At which share of As replaced by P does the volume per atom of As (R-3m) reach 19.5 Å³, within 0.3 Å³? Calculations with LDA in CP2K answer this. Only the settings 0, 25, 50, 75 and 100 % are available for calculation.

Starting at 0 %, we get 20.5 Å³. The search starts at an extreme setting, and the value there is too high. That leaves only one direction to go. Setting 25 % comes next and yields 19.5 Å³. That is within the tolerance, so the search stops here.